### Search among crystals that contain aluminium for a given mean nearest-neighbour distance

A mean nearest-neighbour distance of 2.3476 Å, with a tolerance of 0.0200 Å, is to be found among 13 crystals that contain aluminium. Each candidate is calculated separately with LDA in CP2K.

The mean atomic mass is already known for every candidate and is listed below.

| candidate | structure | mean atomic mass (u) |
|---|---|---|
| AlCu | R-3m | 45.3 |
| Al5GaAsP5 | Pmm2 | 36.2 |
| GaAlN2 | P3m1 | 31.2 |
| Al6AsP5 | Pmm2 | 32.6 |
| AlGa2In2P5 | I-4m2 | 55.1 |
| Al3SbN2 | Imm2 | 38.5 |
| Al4Se3S | Cm | 47.1 |
| AlCu3Ag4 | Pmm2 | 81.1 |
| Al3Ni2Cu3 | C2/m | 48.6 |
| ScAl2InN4 | P-42m | 33.7 |
| KAl9Co2 | P6/mmm | 33.3 |
| Zr2Al4C5 | R-3m | 31.9 |
| AlIn3N4 | Cmmm | 53.4 |

For crystals that contain aluminium, earlier results show that a higher mean atomic mass mostly goes with a larger mean nearest-neighbour distance. This was used to guide the choice. The first candidate is Zr2Al4C5, for which a mean nearest-neighbour distance of 2.0636 Å is obtained. This is too low, so a crystal with a higher mean atomic mass is taken next: Al3Ni2Cu3, with a mean atomic mass of 48.6 u. It gives 2.3739 Å. The linear estimate based on the last two points gives a mean atomic mass of about 47.2 u. Among the candidates not yet calculated, Al4Se3S is closest at 47.1 u. It gives 2.3816 Å. For Al4Se3S, the result went the wrong way despite its mean atomic mass. Other factors besides mean atomic mass clearly play a part, so further candidates are calculated. As the result is above the target, AlCu was chosen next for its lower mean atomic mass (45.3 u). This gives 2.5512 Å. Contrary to the rule of thumb, AlCu moved the result away from the target. Mean atomic mass alone does not decide the outcome, and the search goes on. To bring the result down, Al6AsP5 was tried, having a lower mean atomic mass of 32.6 u. It gives 2.3568 Å. This crystal meets the tolerance and is the one that was looked for.